The question is this. Which of 10 crystals of space group P-4m2 has a band gap of 2.2 eV, within 0.1 eV? The band gap is calculated for one candidate at a time, with WC in FLEUR. The crystal structures had been relaxed beforehand with PBE. Each candidate is listed with its mean atomic mass, which is known beforehand.

```
candidate    mean atomic mass (u)
YNbO4                       40.97
ZrHf2NbO8                   55.76
Ge3C                        57.48
HfVO4                       48.90
ZrGeO4                      37.98
InAlSb2                     96.33
NbAlO4                      30.65
In2AsP                      83.88
Li2Zn2AsP                   41.76
Cr3Ga2Fe3C2                 48.70
```

For crystals of space group P-4m2, earlier results indicate that the mean atomic mass and the band gap tend to move in opposite directions. This informs which candidate to try.

The search starts with ZrGeO4, which gives 0.9 eV.

The value is too low. A lower mean atomic mass is called for, so NbAlO4 comes next (30.65 u). The result is 2.2 eV.

The search is complete after two runs. This is the crystal sought.